The task is to determine the share of N replaced by C that brings the formation energy of Hf3Nb5N8 (Amm2) to -0.9906 eV/atom ± 0.0300 eV/atom, by calculations with r2SCAN in VASP. Only the settings 0, 25, 62.5, 87.5 and 100 % can be computed.

A first calculation at 62.5 % yields -1.1636 eV/atom. The value is below the target, but the direction of change is not yet known. At 100 %, a second run gives -0.8906 eV/atom. The last two runs, joined by a straight line, meet the target near 86 %. Of the available settings, 87.5 % is closest. It gives -1.0012 eV/atom. This meets the tolerance. The search is complete.